Among 12 crystals of three elements, one with a maximum zone-centre phonon frequency without LO shift of 308 cm⁻¹ is wanted. Results within 20 cm⁻¹ count as a match. The maximum zone-centre phonon frequency without LO shift comes from PET-OMAD-S calculations in UPET, done for one candidate after another.

The table below lists the mean nearest-neighbour distance of each candidate. These values come from earlier calculations.

```
candidate  structure  mean nearest-neighbour distance (Å)
YCuAs2        P4/nmm                               2.6479
NaSrP          P-62m                               2.9884
ScTi6V         P-6m2                               2.8307
Si5Ge3C2       I-4m2                               2.1616
Ta3VS10         Amm2                               2.2396
Pt4SiGe         C2/m                               2.4538
TiTaC2          R-3m                               2.1772
Si4Ge5Sn        Imm2                               2.4164
ZrMo3N4        P-3m1                               2.1685
IrSbS          P2_13                               2.4591
NaFeAs        P4/nmm                               2.5312
In4SeS5           C2                               2.5675
```

Among crystals of three elements, a larger mean nearest-neighbour distance mostly goes with a lower maximum zone-centre phonon frequency without LO shift. This is known from earlier results. It helps us choose the next candidate. For the first run, I chose IrSbS. Its calculated maximum zone-centre phonon frequency without LO shift is 356 cm⁻¹. The value lies above the target. A crystal with a larger mean nearest-neighbour distance is therefore next. This is NaFeAs, at 2.5312 Å. The result is 304 cm⁻¹. The result lies within the tolerance. This crystal is the answer, found after two runs.